Here the goal is a density of 6.196 g/cm³ for Ge2Sn4Te3Se3 (P2/m), to within 0.007 g/cm³, by adjusting the biaxial strain in the (001) plane. I did the calculations with r2SCAN in VASP 6.6.1. The only settings I can do runs at are -1, -0.5, 0, +0.5 and +1 %.

At 0 % the first calculation gives 6.165 g/cm³. The result so far is too low, and stretching a crystal usually lowers its density. That points to −0.5 %, and the run there gave 6.199 g/cm³. That is within the tolerance, so I stopped there.